Question: at which share of Bi replaced by Sb does the lattice parameter b of BiS2 (C2/m) come to 3.981 Å, within 0.006 Å? I answer it with r2SCAN+D3(BJ) calculations in VASP. My choice is limited to 0, 25, 50, 75 and 100 %.

At 75 % the result is 3.933 Å. Too low. One run does not show which way to go, so I try 100 %. It gives 3.901 Å. The step went the wrong way. At 50 %, on the other side, I get 3.965 Å. Closer, not there yet. I continue to 0 % and get 4.018 Å. A linear estimate gives about 35 %. I take 25 %, the nearest setting, and get 3.994 Å. Neither 25 % nor 50 % is within the tolerance, although the target falls between their results. Closest: 25 %, giving 3.994 Å. Linear interpolation puts 3.981 Å at about 36 %.